The aim was to find the strain along [010] under uniaxial stress at which the band gap of ZrHfO4 (Pc) reached 4.450 eV, within 0.005 eV. This was determined by calculations with r2SCAN in VASP. Before these calculations, the structures were relaxed with PBE. No settings other than -2, -1, 0, +1 and +2 % could be used for the runs.

At 0 %, the initial calculation yielded 4.424 eV. Being too low, the result called for a second run, since one run alone did not indicate the direction. At -1 %, the value was 4.449 eV. This value satisfied the tolerance set for the target, and the search finished after two runs in total.